The question is at which strain along [110] under uniaxial stress the volume per atom of MgSiP2 (I-42d) reaches 20.65 Å³, within 0.02 Å³. We answer it with HSE06 calculations in VASP. The available runs are at -4.5, -3, -1.5 and 0 % only.

The first run, at 0 %, gives 20.72 Å³. The value so far is too high. Since stretching a crystal usually gives it more volume, the next setting to try is −1.5 %, and it gives 20.64 Å³. That lands within the tolerance around the target 20.65 Å³, and we stop.